## Screening crystals that contain nitrogen for a target band gap

Candidates come from a set of 10 crystals that contain nitrogen, and SCAN calculations in VASP give the band gap of each in turn until one reaches 2.2 eV, within 0.1 eV. A relaxation with PBEsol precedes these calculations and supplies the crystal structures.

The mean atomic mass of each candidate is already known and appears in the table below.

| candidate | structure | mean atomic mass (u) |
|---|---|---|
| Zr2HfNb2N5 | I4mm | 61.7 |
| MoN | P6_3/mmc | 55.0 |
| HfNb3N4 | R-3m | 64.2 |
| Al2InN3 | I-4m2 | 35.1 |
| Hf3Sn3N8 | Imm2 | 71.7 |
| ScGa2InN4 | P1 | 44.4 |
| ScGa4In3N8 | P1 | 48.8 |
| Zr3HfN4 | Pm-3m | 63.5 |
| GaIn4Sb3N2 | Imm2 | 92.2 |
| HfGe2N4 | Cc | 54.3 |

Earlier results for crystals that contain nitrogen show that those with a higher mean atomic mass mostly have a smaller band gap. This guides the choice of the next candidate. The search begins with Zr3HfN4. Its band gap comes out at 0.0 eV. Since the value is too low, the next choice is ScGa2InN4, with a lower mean atomic mass of 44.4 u. The calculation returns 2.0 eV. The result lies below the target. We move to a lower mean atomic mass and take Al2InN3 (35.1 u), which yields 2.2 eV. With this result, the crystal matches the target, and the search finishes.